# Finding the strain along [110] under uniaxial stress at which SiC (zinc blende) has a given maximum zone-centre phonon frequency without LO shift

Exercise: at which strain along [110] under uniaxial stress does the maximum zone-centre phonon frequency without LO shift of SiC (zinc blende) reach 705.4 cm⁻¹, within 1.0 cm⁻¹? We answer this with calculations using SevenNet-l3i5 in SevenNet 0.13.0. Only the following settings can be computed: -3, -1.5, 0, +1.5 and +3 %.

First, a run at 0 %. This gives 694.1 cm⁻¹. We are too low, but one run cannot show the way. The next run is at −3 %. It gives 714.9 cm⁻¹. A linear estimate from the last two runs gives about −1.6 %. The nearest available setting is −1.5 %. There we get 705.5 cm⁻¹. This meets the target of 705.4 cm⁻¹ within the tolerance. The search took three runs.